For AgCl (rock salt), we seek the pressure at which the mean nearest-neighbour distance comes to 2.7404 Å within 0.0030 Å, using GFN1-xTB calculations in tblite 0.8.0. Calculations are available only at 0, 1, 2 and 4 GPa, so the answer must be chosen from these settings.

The search begins at 1 GPa with a value of 2.7759 Å. Because pressure usually brings the atoms closer together, a value that is too high calls for a move to 4 GPa. That setting gives 2.7396 Å. The result is within the tolerance, which ends the search after two runs. By interpolation, a value of precisely 2.7404 Å is expected near 3.93 GPa.